We asked at which thickness of a film with (110) faces the band gap of GaP (zinc blende) reaches 1.74 eV, to within 0.04 eV, and answered this with HSE06@PBE calculations in GPAW 26.7.0. All structures were taken from an earlier relaxation with PBEsol. Only the settings 5.8, 9.6, 13.5 and 17.3 Å are accessible in these calculations.

A first run at 9.6 Å gives 1.59 eV. This falls short of the target. A second run, at 5.8 Å, is needed to see which way the value moves, and it gives 1.00 eV. The last step went in the wrong direction, so the next run is on the other side, at 17.3 Å. It gives 1.71 eV. At 17.3 Å, the result of 1.71 eV lies within the tolerance, and the search ends after three runs.

For reference, every run discussed so far is collected in the following table in the order it was made.

| thickness (Å) | band gap (eV) |
|---|---|
| 9.6 | 1.59 |
| 5.8 | 1.00 |
| 17.3 | 1.71 |